The mean nearest-neighbour distance of Ti3Ir (Pm-3n) should come to 2.5424 Å, within 0.0020 Å. I search over the biaxial strain in the (111) plane, with MACE-MPA-0 in MACE 0.3.16. Only -3, -2, -1 and 0 % can be computed, so I stay with those.

I begin with 0 % and get 2.5595 Å.

So far the result is too high. I know that stretching a crystal usually moves its atoms apart. That points to −1 %, and there I got 2.5467 Å.

Closer, not there yet. I continue to −2 % and get 2.5357 Å.

I found no setting within the tolerance. Between the neighbours −2 % and −1 % the result passes 2.5424 Å, at about −1.4 % if I draw a straight line. The nearer of the two is −1 %, with 2.5467 Å.